The strain along [1-100] under uniaxial stress needed for a given volume per atom of Ta3AlC2 (P6_3/mmc)

The aim is a volume per atom of 13.195 Å³ for Ta3AlC2 (P6_3/mmc), within 0.009 Å³, by changing the strain along [1-100] under uniaxial stress. Each setting was calculated with PET-MAD-S 1.6, using UPET. Keep in mind that we can only run the calculations at -2, -1, 0, +1 and +2 %, so the answer has to be one of those settings.

The first run, at 0 %, gives 13.152 Å³. The current result is too low, and stretching a crystal usually gives it more volume. Putting those two together, the next setting to try was +2 %. It gave 13.248 Å³. From the last two runs, a linear estimate gives about +0.9 %. Taking the nearest available setting, +1 %, the result is 13.194 Å³. That is within the tolerance, so the search stops here.